Among 11 crystals that contain zinc, a crystal with a band gap of 1.213 eV, within 0.100 eV, is sought. Candidates are calculated one after another with r2SCAN, using Quantum ESPRESSO. The geometries were not optimized with the present method. They had been relaxed with LDA in advance. Values of mean atomic mass, already available for each candidate, are as follows.

\begin{tabular}{lr}
\hline
candidate & mean atomic mass (u) \\
\hline
Zn3CoAu (P3m1) & 90.41 \\
ZnAg3 (Cmmm) & 97.25 \\
MgZnO2 (P4/mmm) & 30.42 \\
Zn5Hg3S8 (Pm) & 74.07 \\
MgZnO2 (R-3m) & 30.42 \\
TiZn6W (P4/mmm) & 78.00 \\
ZnS (zinc blende) & 48.72 \\
MgZn2CdO4 (P4/mmm) & 41.43 \\
Mg5ZnO6 (P-3m1) & 23.57 \\
MgZnO2 (P3m1) & 30.42 \\
Zn2CuO3 (P3m1) & 40.38 \\
\hline
\end{tabular}

Among crystals that contain zinc, earlier results indicate that a higher mean atomic mass mostly goes with a smaller band gap. The search uses this as a guide.

Beginning with Mg5ZnO6, the calculation yields a band gap of 4.512 eV. As the value is too high, a candidate with a higher mean atomic mass is selected, namely TiZn6W, with 78.00 u. Its result is 0.000 eV. The result lies below the target. Moving to a lower mean atomic mass, the next candidate is Zn5Hg3S8 (74.07 u), which gives 1.166 eV. The crystal thus meets the target of 1.213 eV, and the search concludes.